# Search among crystals of space group P3m1 for a crystal with the wanted band gap

Which of 13 crystals of space group P3m1 has a band gap of 2.0 eV, within 0.1 eV? We calculate the band gap for one candidate at a time with WC in ABINIT 10.8.3. The table below collects the volume per atom of the candidates from earlier calculations.

| candidate | volume per atom (Å³) |
|---|---|
| Al2SbAs | 25.9 |
| GaIn3N4 | 14.5 |
| CdZnS2 | 21.9 |
| AlGa2As2P | 21.9 |
| GaAlN2 | 10.9 |
| AlAgS2 | 18.0 |
| AlInP2 | 22.8 |
| LiAlTe2 | 26.1 |
| Si5Sn | 22.2 |
| AlSbP2 | 25.2 |
| ScBN2 | 10.0 |
| GaBN2 | 8.6 |
| LiInTe2 | 29.2 |

Among crystals of space group P3m1, a larger volume per atom mostly goes with a smaller band gap, according to earlier results. The search uses this to choose among the candidates. The search begins with GaBN2. Its band gap comes out at 3.3 eV. Too high, so we turn to AlAgS2, whose volume per atom of 18.0 Å³ is larger. It gives 1.8 eV. A linear estimate from the last two results points to a volume per atom near 16.7 Å³. The closest remaining candidate is GaIn3N4, at 14.5 Å³, and it yields 0.0 eV. The result for GaIn3N4 moves away from the target, against the rule of thumb, so the volume per atom does not decide the outcome alone. The search continues. To bring the result up toward the target, we choose a smaller volume per atom: ScBN2 with 10.0 Å³, giving 2.0 eV. This crystal is the one the search looks for, so the search ends here.